Finding a crystal with a chosen Fermi velocity among crystals that contain carbon

Calculations with vdW-DF-C09 in SIESTA 5.4.2 are used to find which of 12 crystals that contain carbon reaches a Fermi velocity of 7.04 ×10⁵ m/s, within 0.20 ×10⁵ m/s. We go through the candidates one by one. A different method, PBEsol, was used to relax the structures first. The mean atomic mass of every candidate is known beforehand and is shown below.

| candidate | mean atomic mass (u) |
|---|---|
| ZrWC2 (R-3m) | 75 |
| TaVSiC (R3m) | 68 |
| NbWC2 (R-3m) | 75 |
| TaWC2 (R-3m) | 97 |
| TiWC2 (R-3m) | 64 |
| NbAlPC (P3m1) | 41 |
| NbAlCO (P3m1) | 37 |
| HfVSiC (R3m) | 67 |
| HfNbC2 (P4/mmm) | 74 |
| TaC (rock salt) | 96 |
| TiVSiC (R3m) | 35 |
| MgPbSeC (R3m) | 81 |

For crystals that contain carbon, earlier results suggest a pattern. Where the mean atomic mass is higher, the Fermi velocity is mostly higher as well. We let this guide the search.

The first candidate is HfVSiC, which gives 2.90 ×10⁵ m/s. The value is below the target. We therefore choose TaWC2, which has a higher mean atomic mass of 97 u, and obtain 7.52 ×10⁵ m/s. A straight line through the last two results puts the target at a mean atomic mass of about 94 u. Of the crystals left, TaC comes nearest, with 96 u. It gives 9.67 ×10⁵ m/s. The result for TaC moved away from the target, against the rule of thumb. So the mean atomic mass is not all that matters. The search goes on. We are above the target, so the next crystal should have a lower mean atomic mass. HfNbC2 fits, with 74 u, and gives 7.06 ×10⁵ m/s. That value is near enough to the target, and we stop here with this crystal.